For Cd2Pt (antifluorite), the mean nearest-neighbour distance is to be brought to 2.6858 Å, within 0.0030 Å, by varying the share of Pt replaced by Cu. Calculations with PBEsol in the unnamed plane-wave code supply the values. Runs can be performed at 0, 25, 50, 75 and 100 % and at no other settings.

Starting at 50 %, the calculation returns 2.6907 Å. This is too high, and one run does not show which direction to take. A second run at 100 % gives 2.6662 Å. With the target between the values at 50 % and 100 %, the search moves to 75 %, which gives 2.6782 Å. No available setting reaches the target of 2.6858 Å within the tolerance. It lies between the results for the neighbouring settings 50 % and 75 %. The closer of these is 50 %, which gives 2.6907 Å. By linear interpolation, the target would be reached at about 60 %.